Finding the biaxial strain in the (110) plane that gives NaCl (rock salt) the wanted minimum direct gap

We want the biaxial strain in the (110) plane at which NaCl (rock salt) has a minimum direct gap of 6.080 eV, give or take 0.010 eV. I used r2SCAN in VASP to find it. Any run would have to use one of 0, +0.75, +1.5 and +2.25 %.

Starting at +2.25 %, I got 5.867 eV.
Since the first run already used a setting at the end of the range, there was nowhere to go but back. Its value had been too low. I moved to +0.75 %. That run gives 6.012 eV.
From the last two runs, a linear estimate gives about +0.05 %. The closest available choice is 0 %. The result there is 6.081 eV.
That is close enough to the target of 6.080 eV, and I stopped there.